Calculations with PBEsol in SIESTA are used to find the thickness of a film with (11-20) faces that brings the density of states near the Fermi level of TaVN2 (P-6m2) to 0.675 states/eV per atom, within 0.010 states/eV per atom. Calculations are available only at the following settings: 4.3, 5.7, 7.1 and 8.5 Å.

The first run, at 5.7 Å, gives 0.523 states/eV per atom. The result lies below the target, and one run cannot show which way to move. The run at 7.1 Å gives 0.412 states/eV per atom. The last step went the wrong way, so the next run is on the other side, at 4.3 Å. It gives 0.674 states/eV per atom. This is within the tolerance, which ends the search after three runs.